Setting strain along [100] under uniaxial stress to obtain a target mean nearest-neighbour distance for YSc4GaN6 (P2/m)

The question was which strain along [100] under uniaxial stress gave YSc4GaN6 (P2/m) a mean nearest-neighbour distance of 2.2314 Å, within 0.0007 Å. It was answered with calculations using r2SCAN in VASP 6.6.1. Calculations could be carried out only at 0, +1.5, +3 and +4.5 %.

At 0 %, the first run gave 2.2355 Å. A value that was too high came from the first run, which had used the setting at the end of the range. The search therefore continued with +1.5 % on the only side left, and this run gave 2.2316 Å. The tolerance was met at this point, and the search ended.